**Locating the thickness of a film with (11-20) faces at which GaAlP2 (P3m1) attains a given ionisation energy**

The aim was to find the thickness of a film with (11-20) faces for which GaAlP2 (P3m1) has an ionisation energy of 5.577 eV, to a tolerance of 0.007 eV. Calculations were carried out with revPBE+D3(BJ) in GPAW 26.7.0. The geometries were taken from earlier relaxations performed with PBE. Runs are available at 5.8, 7.8, 9.7 and 11.7 Å and at no other settings.

An initial calculation at 7.8 Å returned 5.659 eV.

With the value too high and only one run available, the direction was uncertain, so a second calculation was carried out at 9.7 Å. It gave 5.578 eV. With this value inside the tolerance, the search was concluded.